# Searching crystals of space group R-3 for a wanted refractive index

Which of these 13 crystals of space group R-3 has a refractive index of 1.67, within 0.05? I answered this with PBE calculations in Quantum ESPRESSO 7.5, one candidate after another.

The band gap of each candidate is known from earlier calculations:

```
candidate    band gap (eV)
CaPtF6                 2.5
RbAsF6                 4.9
La2MgTiO6              3.3
Li8ZrO6                4.9
NaAsF6                 4.8
ZnSnCl6                1.7
Cs8BaPbBr12            4.0
C                      3.4
TiZnO3                 3.1
WTeO6                  1.5
LiPF6                  7.6
AlGaF6                 5.8
MgSiO3                 5.8
```

The choice is guided by earlier results for crystals of space group R-3, where a larger band gap has mostly come with a lower refractive index. For NaAsF6, the first candidate, I get 1.35. To bring the value up I go to a smaller band gap: C at 3.4 eV gives 2.69. Too high, so I move to a larger band gap and pick Cs8BaPbBr12 (4.0 eV). The result is 1.68. This is the crystal I was looking for.